### Locating the pressure at which AlB5N6 (P-62m) attains a target volume per atom

Objective: the pressure at which AlB5N6 (P-62m) has a volume per atom of 8.985 Å³, to within 0.020 Å³. Method: PET-OMat-S+D3(BJ) as implemented in UPET. Calculations are available only at the following settings: 0, 0.5, 1 and 1.5 GPa.

The first run, at 0 GPa, gives 9.418 Å³. It is known that pressure lowers the volume per atom. As the value so far is too high, the search moves to 1 GPa, which gives 9.171 Å³. The linear estimate is 1.75 GPa. The nearest setting, 1.5 GPa, is calculated next and gives 8.998 Å³. This agrees with the target within the tolerance. The search ends after three runs.